At which thickness of a film with (100) faces does CoPtSi2 (Pmn2_1) attain a mean nearest-neighbour distance of 2.2746 Å within 0.0009 Å? I address this question with PBEsol in the unnamed code. The settings available to me were 5.1, 6.8, 8.6 and 10.3 Å, and I have no results in between.

My first run, at 5.1 Å, gives 2.2578 Å. My first result, obtained at one limit of the settings, was below the target. With only one direction left to explore, I ran 8.6 Å next and obtained 2.2712 Å. The change was in the right direction yet too small. I move further, to 10.3 Å, and obtain 2.2752 Å. The result agrees with 2.2746 Å within the tolerance, which concluded the search. In total I made three runs.